**Adjusting biaxial strain in the (001) plane to reach a target volume per atom in SiGeSn2 (P-4m2)**

This search looks for the biaxial strain in the (001) plane that brings the volume per atom of SiGeSn2 (P-4m2) to 28.643 Å³ within 0.030 Å³. All runs use PBE+D3 in GPAW 26.7.0. At present, the calculations can be carried out at -1, -0.5, 0, +0.5 and +1 % only.

The search begins at +1 %, which gives 28.811 Å³.

So far the result is too high. It is known that stretching a crystal usually gives it more volume. Following this, the search moves to 0 % and obtains 28.500 Å³.

A straight line through the last two runs reaches the target at about +0.46 %. The nearest available setting is +0.5 %, which gives 28.648 Å³.

Here the result falls within the tolerance around the target 28.643 Å³, and the search ends.